Sifting through crystals that contain germanium for a given minimum direct gap

Among 14 crystals that contain germanium, the aim is one with a minimum direct gap of 3.656 eV, give or take 0.100 eV. The minimum direct gap is calculated with PBEsol in Quantum ESPRESSO 7.5 for one candidate after another.

The table below lists the mean nearest-neighbour distance of each candidate, taken from earlier calculations.

| candidate | structure | mean nearest-neighbour distance (Å) |
|---|---|---|
| SiGe | P-3m1 | 2.38 |
| GeSiC2 | P-4m2 | 1.91 |
| Ge2SiN4 | R3m | 1.87 |
| Au2GeS3 | Fdd2 | 2.31 |
| Ca3GeSe4 | Pm-3m | 2.90 |
| Cs2GePbO4 | C2 | 2.15 |
| Zr2SiGeO8 | I-4 | 1.79 |
| Li2CdGeO4 | C2/m | 1.98 |
| Ru4Si3Ge | R3 | 2.39 |
| GeO2 | C2/c | 1.74 |
| Si7Ge | P-43m | 2.36 |
| GeO2 | Pa-3 | 1.93 |
| Hf2TiGeO8 | Cm | 1.90 |
| Al2GeSe | I-42d | 2.46 |

Earlier results for crystals that contain germanium show that those with a larger mean nearest-neighbour distance mostly have a smaller minimum direct gap, which helps guide the choice.

To begin, GeSiC2 is calculated. Its minimum direct gap is 1.754 eV.

To bring the value up, a crystal with a smaller mean nearest-neighbour distance is chosen: GeO2 (C2/c), at 1.74 Å. It gives 3.624 eV.

This is the crystal the search was looking for, found after two runs.